The aim is to find, among 10 crystals of space group I-4, one whose volume per atom is 23.3 Å³ within 0.7 Å³. Candidates are done one at a time, with PBEsol in VASP 6.6.1.

For all candidates the mean atomic mass is known in advance.

| candidate | mean atomic mass (u) |
|---|---|
| SrCaGaSbO6 | 42 |
| CaGaInTe4 | 105 |
| SiGeSn2O8 | 39 |
| MgHgSn2As4 | 95 |
| SiGeO4 | 27 |
| CuAgHgGeSe4 | 95 |
| MgCu2SnTe4 | 98 |
| BiAsO4 | 58 |
| LiLaW2O8 | 53 |
| LuYV2O8 | 41 |

Among crystals of space group I-4, those with a higher mean atomic mass mostly have a larger volume per atom. Earlier results show this. The search uses it.

The first calculation, for SrCaGaSbO6, gives 11.9 Å³.

That is too low. The next candidate has a higher mean atomic mass. It is MgHgSn2As4, at 95 u, and it gives 27.9 Å³.

Since this exceeds the target, the search moves to a lower mean atomic mass. BiAsO4 has 58 u and gives 23.7 Å³.

This crystal meets the target of 23.3 Å³. The search stops here.